# Finding the share of Se replaced by S that gives YCuSeO (P4/nmm) a set band gap

The share of Se replaced by S is sought at which the band gap of YCuSeO (P4/nmm) comes to 2.22 eV (tolerance 0.01 eV). Method: evGW0@r2SCAN in VASP. Structures: relaxed with HSE06 before these calculations. The search is restricted to the settings 0, 25, 50 and 100 %.

The first run, at 100 %, gives 2.40 eV.
With the extreme setting the value is too high, which leaves settings on one side only. 25 % comes next and gives 2.24 eV.
Right direction, not far enough, so 0 % is next: 2.19 eV.
Neither 0 % nor 25 %, adjacent settings whose results straddle 2.22 eV, is within the tolerance. The nearer result is that of 25 %, 2.24 eV, and interpolating between the two gives roughly 15 %.